The mean nearest-neighbour distance of WSeS (P3m1) is to reach 2.477 Å within 0.001 Å. The biaxial strain in the (0001) plane needed is found by calculations with GFN1-xTB in tblite. Of all settings, only 0, +0.8, +1.6 and +2.4 % can be used for runs.

At 0 %: 2.460 Å. Current value: too low. Because stretching a crystal usually moves its atoms apart, the search moves to +0.8 % and obtains 2.465 Å. The last two runs, joined by a straight line, put the target near +2.72 %. At +2.4 %, the closest setting available: 2.477 Å. The search is complete after three runs, as this result lies within tolerance.